**Looking for the pressure that gives Zr2SN2 (P-3m1) the wanted lattice thermal conductivity at 300 K**

This search looks for the pressure that brings the lattice thermal conductivity at 300 K of Zr2SN2 (P-3m1) to 17.23 W/(m K) (tolerance 0.30 W/(m K)). Calculations use PBEsol in VASP 6.6.1. The available settings are limited to 0, 2, 4 and 8 GPa, and the answer must be sought among these.

We started at 0 GPa and got 15.60 W/(m K). Since the first run already used an extreme setting and its value was too low, the search can only move one way. 4 GPa is next and gives 18.70 W/(m K).

A straight line through the last two runs hits the target at about 2.1 GPa. The nearest available setting is 2 GPa, which gives 17.15 W/(m K). That is within the tolerance, so the search stops here after three runs.